Search for the share of Ge replaced by Hf that sets the lattice parameter b of SiGe2SnO8 (Imm2)

For SiGe2SnO8 (Imm2), the share of Ge replaced by Hf is sought at which the lattice parameter b equals 6.4315 Å to within 0.0100 Å. Each run uses MACE-MPA-0 in MACE 0.3.16. The available settings are limited to 0, 25, 50, 75 and 100 %.

The first run, at 75 %, gives 6.6057 Å. The value is above the target. Since a single run gives no direction, a second run follows at 25 %, with 6.5065 Å. Moving further in the same direction, to 0 %, gives 6.4366 Å. The target value 6.4315 Å is reached within the tolerance, which ends the search.